Finding the biaxial strain in the (0001) plane that gives Ta2WMoSe8 (P3m1) the wanted strain normal to the plane

The goal is a strain normal to the plane of -0.95 % for Ta2WMoSe8 (P3m1), with a tolerance of 0.10 %, and the setting we vary is the biaxial strain in the (0001) plane. Each run is a PBE+D3(BJ) calculation in VASP 6.6.1. The set of possible runs is limited to -3, -1.5, +1.5 and +3 %.

Our first setting is -1.5 %, and it gives 0.48 %. The current value is too high. It is known that a crystal that is stretched in a plane usually gets thinner across it. Following that, the next setting is +1.5 %, with a result of -0.49 %. A straight line through the last two results hits the target at roughly +2.9 %. The nearest setting to that is +3 %, which gives -0.99 %. That is within the tolerance, so the search ends here, after three runs.